Selection from crystals that contain nitrogen by band gap

Calculations with G0W0@PBE in VASP 6.6.1 were performed for one candidate at a time, to identify which of 9 crystals that contain nitrogen has a band gap of 3.661 eV within 0.100 eV. Prior to these calculations, the crystal structures were relaxed with PBEsol.

The mean atomic mass of each candidate, known beforehand, is listed below.

```
candidate             mean atomic mass (u)
Ga2B2PN3 (P3m1)                      29.26
Y2ScGaN4 (P-42m)                     43.56
TiNF (half-Heusler)                  26.96
ScAlGa2N4 (P-42m)                    33.43
YGa2InN4 (P-42m)                     49.90
Mg3H3N (Pm-3m)                       12.85
YSc2AlN4 (P2/m)                      32.73
LiMgN (half-Heusler)                 15.08
NaTaN2 (R-3m)                        57.99
```

For crystals that contain nitrogen, earlier results indicate that the band gap tends to be smaller when the mean atomic mass is higher. This was used to select the next candidate.

The search starts with YGa2InN4, which gives 1.637 eV.

This is below the target, so a crystal with a lower mean atomic mass was chosen next: Ga2B2PN3, whose mean atomic mass is 29.26 u. It gives 1.996 eV.

The result is too low. The next candidate, Mg3H3N, has a lower mean atomic mass (12.85 u) and gives 4.781 eV.

From a straight line through the previous two results, the target corresponds to a mean atomic mass of about 19.45 u. LiMgN, at 15.08 u, is nearest among those left. Its result is 3.586 eV.

This crystal is the one sought, and the search ends after four runs.